The task is to determine the biaxial strain in the (001) plane that brings the density of states near the Fermi level of RuO2 (rutile) to 0.53 states/eV per atom within 0.01 states/eV per atom. All runs use PBEsol in CP2K 2026.2. Structures: relaxed in advance with r2SCAN, not with the method used for these values. The set of permitted settings is -2.4, -1.2, 0, +1.2 and +2.4 %. Runs outside this set are not possible.

The search starts at +1.2 %, which gives 0.61 states/eV per atom.

With the value too high and no direction yet known, the next setting is +2.4 %. Result: 0.69 states/eV per atom.

A straight line through the last two runs reaches the target at about 0.0 %. The nearest available setting is 0 %, which gives 0.56 states/eV per atom.

Continuing in the same direction, the run at -2.4 % gives 0.51 states/eV per atom.

By a linear estimate, the target lies at about -1.4 %. Running at the nearest available setting, -1.2 %, gives 0.53 states/eV per atom.

The target of 0.53 states/eV per atom is met within tolerance, and the search stops here.